Target: a maximum zone-centre phonon frequency without LO shift of 716.93 cm⁻¹ (within 3.00 cm⁻¹) for GaAl3N4 (P-43m). The pressure is varied and each setting is calculated with PBEsol in VASP 6.6.1. The entries for this crystal cover 0, 4, 8, 12 and 16 GPa and no other settings.

First run: 0 GPa, giving 702.69 cm⁻¹. Because the first run, at the end of the range, gave too low a value, all remaining candidates lie on one side. The next is 4 GPa, with a result of 718.41 cm⁻¹. With this run the target of 716.93 cm⁻¹ is reached within the tolerance, after two runs in all.